Crystals of space group Fm-3m screened by density

The aim was to find which of 11 crystals of space group Fm-3m had a density of 7.631 g/cm³, within 0.200 g/cm³. The density was calculated for one candidate at a time with PBEsol in VASP. Known values of mean atomic mass for the candidates are listed below.

| candidate | mean atomic mass (u) |
|---|---|
| KLaTi2O6 | 37.0 |
| La2TiNiO6 | 48.0 |
| LuScAl2O6 | 37.0 |
| KLaZr2O6 | 45.6 |
| KLaHf2O6 | 63.1 |
| ZrV2PbO6 | 49.6 |
| Ca2SiGeO6 | 27.7 |
| TaCoSn2O6 | 57.3 |
| Cd7Ag | 111.8 |
| Ni7Sb | 66.6 |
| Na3Li | 19.0 |

Earlier results for crystals of space group Fm-3m showed that those with a higher mean atomic mass mostly had a higher density. This guided the choice of candidates.

The first calculation, for KLaTi2O6, gave a density of 5.229 g/cm³.

This was too low, so a crystal with a higher mean atomic mass came next: KLaHf2O6, with a mean atomic mass of 63.1 u. It gave 7.685 g/cm³.

This crystal satisfied the target within the tolerance, and no further candidates were checked.